The search for a given formation energy among crystals that contain cadmium

Calculations with SevenNet-l3i5 in SevenNet are used to find, among 13 crystals that contain cadmium, a crystal with a formation energy of -0.3312 eV/atom, within 0.0500 eV/atom. The candidates are treated one at a time. Earlier calculations provide the mean nearest-neighbour distance for every candidate. These values are collected below.

| candidate | structure | mean nearest-neighbour distance (Å) |
|---|---|---|
| ScAlCdTe4 | I-4 | 2.714 |
| MnCdTe2 | P-3m1 | 2.940 |
| MgZn5Cd2O8 | Pm | 2.021 |
| Al2Cd4AgIr | R3m | 2.723 |
| BaCdSb2 | I4/mmm | 3.208 |
| CdSnSb2 | R3m | 2.840 |
| Cd2TeS | P4/mmm | 2.905 |
| Cd7Pd3 | Im-3m | 2.805 |
| MgZn4Cd3O8 | R-3m | 2.212 |
| CdSiP2 | P-4m2 | 2.360 |
| ZnCdO2 | Pmc2_1 | 2.059 |
| Mg2Cd3O5 | C2/m | 2.187 |
| GaInCdSe4 | I-4 | 2.518 |

As earlier results for crystals that contain cadmium show, those with a larger mean nearest-neighbour distance mostly have a higher formation energy as well, and this relationship informs the order in which candidates are examined. The first candidate is Mg2Cd3O5, with a formation energy of -1.6219 eV/atom. This value is too low, so a crystal with a larger mean nearest-neighbour distance is considered next: MnCdTe2, whose mean nearest-neighbour distance is 2.940 Å. It gives -0.2075 eV/atom. Drawing a straight line through the two most recent results, the target corresponds to a mean nearest-neighbour distance of roughly 2.874 Å. Among the candidates left, Cd2TeS, with 2.905 Å, lies closest, and its calculation gives -0.3344 eV/atom. The deviation from the target lies within the tolerance. This crystal is accordingly the one sought, found after three runs.